# Finding the biaxial strain in the (001) plane at which ZrTiPb2O6 (Pmm2) reaches a target in-plane stress

Which biaxial strain in the (001) plane gives ZrTiPb2O6 (Pmm2) an in-plane stress of -1.359 GPa, to within 0.200 GPa? This is determined by calculations with r2SCAN in the unnamed plane-wave code. Runs are possible at -1, -0.5, +0.5 and +1 % only.

At +0.5 %, the result is 1.036 GPa. The current value is too high. Since more stretching needs more tensile stress, the next run uses -0.5 %, which gives -0.656 GPa. From the last two runs, a linear estimate gives roughly -0.92 %. The closest setting that can be used is -1 %. It yields -1.363 GPa. That meets the target of -1.359 GPa. Search complete.